Target: a mean nearest-neighbour distance of 1.6935 Å, within 0.0200 Å, for one of 11 crystals of space group R-3m that contain oxygen. Calculations are done one at a time with PBE in VASP 6.6.1. Candidates with their known mean atomic mass:

| candidate | mean atomic mass (u) |
|---|---|
| Y4Zr3HfO14 | 46.9 |
| ZnCdCu8O10 | 42.3 |
| K2Sn2O3 | 51.9 |
| BaSrTi2O6 | 41.7 |
| Tl2CdSe2O6 | 70.5 |
| RbBiO2 | 81.6 |
| Mn3BiO8 | 41.8 |
| AlIn3Cd2O8 | 51.7 |
| NaLi6BiO6 | 26.4 |
| MgO2 | 18.8 |
| Li2NbCr3O8 | 27.9 |

Choice of candidate uses a trend from earlier results: among crystals of space group R-3m that contain oxygen, those with a higher mean atomic mass mostly have a larger mean nearest-neighbour distance.

First candidate: Mn3BiO8, with a mean nearest-neighbour distance of 1.9456 Å.

To bring the value down, MgO2 is chosen (mean atomic mass 18.8 u, lower). Result: 1.6959 Å.

That matches. Search done after two runs.